My goal was a lattice parameter b of 5.51 Å for Hf3GeO8 (C2/m), within 0.04 Å, by adjusting the share of Hf replaced by Si. I did the calculations in GPAW 26.7.0 at the PBE level. I can't choose the setting freely. The runs can be done at 0, 33.3, 66.7 and 100 % and at no other values.

I began with 33.3 %, which gave 6.15 Å. That is too high, and from one run I couldn't tell which way to go, so I tried 100 % next. It gave 5.52 Å. This is close enough to 5.51 Å, and the search ended with that run.